Which biaxial strain in the (001) plane gives Na3CuO2 (Ibam) the required mean nearest-neighbour distance

The task is to find the biaxial strain in the (001) plane at which the mean nearest-neighbour distance of Na3CuO2 (Ibam) reaches 2.114 Å, within 0.001 Å. PET-OMat-S calculations in UPET provide the answer. The setup permits calculations at -2.4, -1.6, -0.8 and 0 % and at no other settings.

Starting at 0 %, the result is 2.119 Å. The current result is too high, and stretching a crystal usually moves its atoms apart. The search therefore tries -1.6 % next and obtains 2.108 Å. The linear estimate from the last two runs puts the target near -0.73 %. We run the closest setting, -0.8 %, and get 2.114 Å. The result lies within the tolerance, which ends the search after three runs.